The task is to find which of 13 crystals that contain tin has a Young's modulus of 121.64 GPa, within 3.00 GPa. The Young's modulus is calculated for one candidate at a time with LDA in CP2K.

Earlier calculations give the formation energy of each candidate, listed in the table below.

| candidate | formation energy (eV/atom) |
|---|---|
| Si5Sn (Imm2) | 0.066 |
| Ge3Sn5 (P-43m) | 0.048 |
| GeSn2TeSe3 (Cm) | -0.220 |
| Si5GeSn2 (Amm2) | 0.088 |
| Cu3Ag3Sn2 (Pmm2) | 0.070 |
| SnPb2SeS2 (I4/mmm) | -0.537 |
| SiGe4Sn3 (P-43m) | 0.064 |
| TiSnS4 (Imma) | -0.934 |
| TiSnSe2S2 (C2/m) | -0.802 |
| Si4GeSn3 (P2) | 0.125 |
| Sn4Se3S5 (P3m1) | -0.419 |
| Ge4Sn (I-4m2) | 0.043 |
| Si3Sn (P3m1) | 0.134 |

To choose the next candidate, the workflow relies on earlier results for crystals that contain tin: in these, a higher formation energy mostly comes with a higher Young's modulus.

We start with Si4GeSn3, which gives 109.11 GPa. Since the value is too low, we pick Si3Sn, whose formation energy is higher at 0.134 eV/atom. The calculation gives 120.24 GPa. Since this matches 121.64 GPa within the tolerance, the search ends with this crystal.